A search over the biaxial strain in the (001) plane for a target strain normal to the plane of ScAlO3 (C2/m)

Using LAMMPS 22 Jul 2025 at the rigid-ion Morse level, I search for the biaxial strain in the (001) plane that brings the strain normal to the plane of ScAlO3 (C2/m) to 0.639 %, with a tolerance of 0.100 %. Calculations were feasible at -1.6, -0.8, +0.8 and +1.6 % and at no other setting.

The initial run at -1.6 % gives a value of 1.254 %. At this point my result was too high. It is known that a crystal that is stretched in a plane usually gets thinner across it, so the next setting I chose was +0.8 %, and it yielded -0.545 %. A linear estimate from the last two points gives about -0.78 %. I therefore run at -0.8 %, the nearest available setting, and get 0.595 %. The result agrees with 0.639 % within the tolerance, which concluded the search. In total I made three runs.